I ask which of 8 single layers has an ionisation energy of 5.37 eV, within 0.05 eV, and calculate the ionisation energy for one candidate at a time with HSE06@PBE in GPAW 26.7.0. The structures used here had been relaxed beforehand with rVV10, not with the method of the calculations themselves.

The following table collects the band gaps of the candidates, taken from earlier calculations.

```
candidate	band gap (eV)
BN	5.66
W2MoS6	2.29
AgBP2S6	2.29
Sb2Se3	1.27
MoS2	2.27
MoTe2	1.55
GeS	2.42
GeSnBi4Te8	1.06
```

I choose candidates with the help of earlier results for single layers: in these, the band gap and the ionisation energy mostly rise together, so a larger band gap points to a higher ionisation energy.

W2MoS6 comes first and gives 5.99 eV. The value exceeds the target. Next comes GeSnBi4Te8, with a smaller band gap of 1.06 eV, and it gives 5.24 eV. On a straight line through the last two results the target lies at a band gap of about 1.27 eV, so I go to Sb2Se3, which comes nearest among the rest at 1.27 eV. It yields 5.62 eV. The search ends without a match. From the results so far and the rule that guided the search, the wanted crystal should have a band gap between 1.06 eV and 1.27 eV, but none of the untried candidates falls in that range. The closest result was that of GeSnBi4Te8, at 5.24 eV.